For GeSb2Te3Se (single layer), we want a minimum direct gap of 0.70 eV (within 0.01 eV) and ask which biaxial strain in its plane gives it. Calculations with PBE+D2 in Quantum ESPRESSO 7.5 were used to find out. The structures we used were relaxed beforehand with a different method, PBEsol. Only the settings 0, +1, +2 and +4 % were possible for the runs.

The run at 0 % comes out at 0.78 eV.

The value from the first run, at the extreme setting, was too high. With only one direction left to go, we moved on to +2 %. This run gave 0.70 eV.

That is within the tolerance, so the search stops here.